Target bulk modulus for NaH (rock salt): search over share of Na replaced by K

We search for the share of Na replaced by K that brings the bulk modulus of NaH (rock salt) to 15.7 GPa, allowing 0.5 GPa, using PBEsol in GPAW 26.7.0. Runs are possible only at 0, 25, 50, 75 and 100 %, so the answer is limited to these settings.

A first run at 25 % yields 21.1 GPa. This is too high, and one run does not show which way to go. A second run at 75 % gives 16.9 GPa.

A linear estimate from the last two runs puts the target near 89 %. We run at 100 %, the closest available setting, and obtain 15.4 GPa. The result is close enough to 15.7 GPa, and no further runs are needed.